Which of 12 films with (10-10) faces that contain oxygen has a minimum direct gap of 2.005 eV, within 0.100 eV? Candidates are calculated one at a time, using PBEsol in VASP. Earlier calculations supply the mean nearest-neighbour distance for each candidate. The table below gives them.

| candidate | crystal structure | film | mean nearest-neighbour distance (Å) |
|---|---|---|---|
| Mg2Zn3SnO6(10-10) | – | 10 Å, Sn at the surface | 2.0166 |
| YAuO2(10-10) | P6_3/mmc | 15.3 Å | 2.0563 |
| HfSiO4(10-10) | P6_3mc | 5.1 Å | 1.6931 |
| ScGa2InO6(10-10) | P-3m1 | 8.6 Å | 1.9501 |
| Ce2ZrO6(10-10) | P-3m1 | 6.5 Å | 2.1066 |
| GaSiO3(10-10) | P-31m | 8.1 Å | 1.7388 |
| ScAl2InO6(10-10) | P-3m1 | 5.6 Å | 1.8867 |
| Zn3Te2O(10-10) | – | 11 Å, O at the surface | 2.3043 |
| MgCdO2(10-10) | R-3m | 3.6 Å | 2.0861 |
| Sc2GaInO6(10-10) | P-3m1 | 5.8 Å | 1.9920 |
| Mg4CdO5(10-10) | – | 14 Å, Cd at the surface | 1.9804 |
| GaInO3(10-10) | P6_3/mmc | 11.5 Å | 1.9715 |

For films with (10-10) faces that contain oxygen, mean nearest-neighbour distance and minimum direct gap tend to move in opposite directions. Earlier results show a larger mean nearest-neighbour distance mostly paired with a smaller minimum direct gap. This steers the choice.

The opening candidate, GaInO3(10-10), yields 1.152 eV. Too low. ScGa2InO6(10-10), with a smaller mean nearest-neighbour distance of 1.9501 Å, comes next. It yields 1.911 eV. This is the crystal sought. The search ends.